This search goes through 13 films that contain magnesium to find one with an ionisation energy of 5.906 eV, within 0.070 eV. The ionisation energy is calculated with SCAN in VASP, one candidate at a time. As a preparation step, all crystal structures were relaxed with PBE. Since the band gap of each candidate was calculated earlier, we can list it right away:

| candidate | crystal structure | film | band gap (eV) |
|---|---|---|---|
| Mg3Bi2(11-20) | P-3m1 | 4.7 Å | 1.1 |
| MgO(001) | rock salt | 17.0 Å | 4.2 |
| MgCdSe2(11-20) | P3m1 | 8.6 Å | 2.4 |
| MgZnSeS(11-20) | P3m1 | 6.1 Å | 3.1 |
| Mg4TeSe3(11-20) | R3m | 10.8 Å | 2.7 |
| MgGeP2(110) | I-42d | 8.2 Å | 1.2 |
| Mg6Te2SeS3(10-10) | P31m | 19.2 Å | 2.9 |
| Mg2PBr(11-20) | R3m | 16.9 Å | 1.2 |
| MgCdSeS(11-20) | P3m1 | 8.4 Å | 2.5 |
| MgMnS2(010) | Cm | 7.3 Å | 1.5 |
| MgAl2N2(11-20) | R-3m | 9.1 Å | 1.0 |
| Mg2ZnO3(001) | Immm | 18.1 Å | 1.9 |
| MgAlGaO4(11-20) | R3m | 4.8 Å | 3.2 |

For films that contain magnesium, earlier results show a common pattern: when the band gap is larger, the ionisation energy is mostly higher as well. Let's use that to pick candidates. The first candidate is Mg2ZnO3(001), and its ionisation energy comes out as 4.601 eV. That falls short, so the next candidate is MgAlGaO4(11-20), with a larger band gap of 3.2 eV. Its result is 6.800 eV. From the last two results, a linear estimate points to a band gap of roughly 2.7 eV. We try Mg4TeSe3(11-20), whose band gap of 2.7 eV is nearest, and obtain 5.945 eV. Here we have found the crystal we wanted, after three runs.